At which biaxial strain in the (001) plane does the volume per atom of Sn2SeS3 (Imm2) reach 24.48 Å³, within 0.03 Å³? Calculations with PBE+D3(BJ) in CP2K answer this. The settings available for runs are -0.75, 0, +0.75 and +1.5 %, and no others.

A run at +1.5 % comes first. It gives 24.69 Å³. The current value is too high. The next setting follows from physics, because stretching a crystal usually gives it more volume. We choose 0 %. It yields 24.29 Å³. The last two runs, joined by a straight line, hit the target near +0.71 %. The closest available setting is +0.75 %, which gives 24.49 Å³. This result meets the target. The search stops after three runs.